This section describes how I searched for the biaxial strain in the (010) plane at which the minimum direct gap of NaLi7O4 (Cm) equals 4.215 eV within 0.010 eV, with calculations at the revTPSS level in VASP 6.6.1. The crystal structures had been relaxed with PBEsol before these calculations. Only -0.5, 0, +0.5 and +1 % can be used as settings.

The first run, at 0 %, gives 4.325 eV. This is above the target, and a single run does not show which way to go, so I made a second run at +1 %. It gives 4.184 eV.

Because the results at 0 % and +1 % lie on either side of the target, I tried +0.5 % next. This gives 4.255 eV. The search ends without a setting inside the tolerance. Settings +0.5 % and +1 % are neighbours and bracket the target of 4.215 eV, yet both miss it. I report +1 % as the closest, giving 4.184 eV, and a linear interpolation between +0.5 % and +1 % places the target at roughly +0.78 %.